The aim is to find which of 14 crystals that contain indium has a band gap of 1.914 eV, to within 0.100 eV. The band gap is calculated for one candidate at a time with WC in SIESTA. Structural relaxation was carried out separately, with LDA, before the present calculations were run.

Each candidate's mean atomic mass is known beforehand and is given in the table below.

```
candidate    structure  mean atomic mass (u)
ScInN2            R-3m                    47
ScInCu2O4        P-3m1                    44
Cs2In2Br3F3        R3m                    79
Sc2InN3         I4/mmm                    41
ScInN2            C2/m                    47
GaIn5As3P3          Pm                    80
ScGa2InO6           R3                    40
GaIn5As6            Pm                    91
ScAlInN3          C2/m                    38
GaIn5As5P           Pm                    87
GaInSbAs           R3m                    95
ScInN2        I4_1/amd                    47
GaIn5P6             Pm                    69
AlGa2InS6           R3                    47
```

For crystals that contain indium, previous results indicate that the band gap is mostly smaller where the mean atomic mass is higher, and the search makes use of this. Starting with GaInSbAs gives a band gap of 0.000 eV. The result lies below the target. The next choice, ScInN2 (R-3m), has a lower mean atomic mass of 47 u and gives 1.850 eV. That matches the target of 1.914 eV to within tolerance, so this crystal is the one sought, found after two runs.